## Which of the crystals of space group Fmmm that contain oxygen has the wanted volume per atom

We search 11 crystals of space group Fmmm that contain oxygen for one with a volume per atom of 15.6 Å³. A deviation of up to 0.2 Å³ is accepted. Each candidate is calculated in turn with PBE+U in VASP.

Before the search, the mean atomic mass is known for all candidates. Here are the values.

```
candidate    mean atomic mass (u)
Ba4Y2Co6O13                  51.5
Sr4Sc2Ni2O9                  41.3
Ba4In2Co2O9                  61.2
NaCr3AgO7                    33.2
NaSr2Fe3O6                   38.5
Ba2Sc2CoO6                   47.2
V2Mn4O13                     27.9
Sr2CdNi3O6                   46.6
Ba2CrRhO5                    56.6
Ba2NaMn3O6                   46.5
Ba2NaFe3O6                   46.8
```

Within crystals of space group Fmmm that contain oxygen, crystals with a higher mean atomic mass mostly show a larger volume per atom. This comes from earlier results. It guides which candidate we try.

NaSr2Fe3O6 is the first candidate. It gives a volume per atom of 14.4 Å³. Since the result is too low, the next candidate has a higher mean atomic mass. It is Sr2CdNi3O6, whose mean atomic mass is 46.6 u. The calculation gives 14.0 Å³. The value for Sr2CdNi3O6 went away from the target. This contradicts the rule of thumb. The mean atomic mass is only part of the picture. The search goes on from here. Since the result is too low, the next candidate has a higher mean atomic mass. It is Ba2CrRhO5, whose mean atomic mass is 56.6 u. The calculation gives 15.5 Å³. This is within the tolerance of the target. This crystal is the one we were looking for.